This search asks at which biaxial strain in the (001) plane the strain normal to the plane of Mn2MoSnO7 (Cm) reaches −1.9 %, within 0.2 %. LDA calculations in VASP answer it. A run is possible at -2, -1, +1 and +2 %, and at no setting in between or beyond.

The first run, at −1 %, gives 1.0 %.

Because the value is too high and a crystal that is stretched in a plane usually gets thinner across it, the search chooses +2 % next. That run returns −1.9 %. The target, −1.9 %, is reached within the tolerance, and the search stops.